Tuning the volume per atom of WMoN2 (P-3m1) by biaxial strain in the (11-20) plane

Calculations with PBE in VASP are used to find a suitable biaxial strain in the (11-20) plane for WMoN2 (P-3m1). The target is a volume per atom of 10.57 Å³. The tolerance is 0.02 Å³. Only the settings 0, +1, +2 and +3 % are available for runs.

A first calculation is made at 0 %. It returns 10.17 Å³. The value so far is too low. Since stretching a crystal usually gives it more volume, the next setting is taken from the side this points to. That setting is +2 %. It gives 10.43 Å³. A straight line through the last two runs reaches the target at about +3.1 %. The nearest available setting is +3 %. The run at +3 % gives 10.57 Å³. The result matches the target of 10.57 Å³ within the tolerance. No further runs are needed.